## Finding a crystal with a chosen band gap among films with (010) faces

Question: which of 14 films with (010) faces reaches a band gap of 2.92 eV, within 0.10 eV? I answer it one calculation at a time, with PBEsol in VASP. Earlier calculations give the mean nearest-neighbour distance of each candidate:

```
candidate	crystal structure	film	mean nearest-neighbour distance (Å)
TaNbAsP(010)	Pc	4.8 Å	2.51
Al6Sb3As2P(010)	Cm	12.5 Å	2.48
GaInAsP(010)	Pm	10.2 Å	2.42
AlGa2In2P5(010)	Imm2	7.9 Å	2.38
WMoSi4(010)	Cmmm	11.7 Å	2.55
Ca2In(010)	Pnma	5.3 Å	3.22
Ga3In2As3P2(010)	Imm2	8.1 Å	2.44
ZrGeO4(010)	P2_1/c	4.7 Å	1.86
W2Mo3(010)	Fmmm	4.4 Å	2.55
PtGe(010)	Pnma	5.6 Å	2.46
KClO3(010)	P2_1/m	11.2 Å	1.74
GaIn2AsP2(010)	Imm2	8.2 Å	2.47
In2O3(010)	Pbcn	11.1 Å	2.12
Sb4Te5Se(010)	C2/m	6.3 Å	2.88
```

Previous results for films with (010) faces link mean nearest-neighbour distance and band gap. Those with a larger mean nearest-neighbour distance mostly have a smaller band gap, and I choose on that basis. First candidate: GaInAsP(010). Result: 0.93 eV. Below target. The next choice is ZrGeO4(010), with a smaller mean nearest-neighbour distance of 1.86 Å, giving 2.88 eV. This crystal meets the target. Done after two runs.